### Which of the crystals of space group Imm2 that contain carbon has the minimum optical phonon frequency I need

Among 10 crystals of space group Imm2 that contain carbon, I wanted one with a minimum optical phonon frequency of 76 cm⁻¹, to within 3 cm⁻¹. The minimum optical phonon frequency was calculated with MACE-MPA-0 in MACE for one candidate at a time.

From earlier calculations I have the volume per atom for every candidate:

| candidate | volume per atom (Å³) |
|---|---|
| NbSi4C5 | 11.2 |
| TaSi4C5 | 11.3 |
| Si5Ge4C | 19.2 |
| VSi4C5 | 10.8 |
| Si2GeSnC2 | 15.2 |
| Si9C | 18.2 |
| Si3GeC2 | 13.3 |
| WMo3C4 | 10.3 |
| ZrSi2SnC2 | 15.7 |
| HfTa2V2C5 | 10.6 |

I chose the next candidate using a trend from earlier results for crystals of space group Imm2 that contain carbon: where the volume per atom is larger, the minimum optical phonon frequency is mostly lower.

First candidate: WMo3C4, with 145 cm⁻¹. That is too high, so next is a crystal with a larger volume per atom: ZrSi2SnC2, with 15.7 Å³. It gives 58 cm⁻¹. Linear estimate: volume per atom of about 14.6 Å³. Nearest candidate left: Si2GeSnC2 (15.2 Å³), result 78 cm⁻¹. That is close enough to 76 cm⁻¹, so the search ends with this crystal.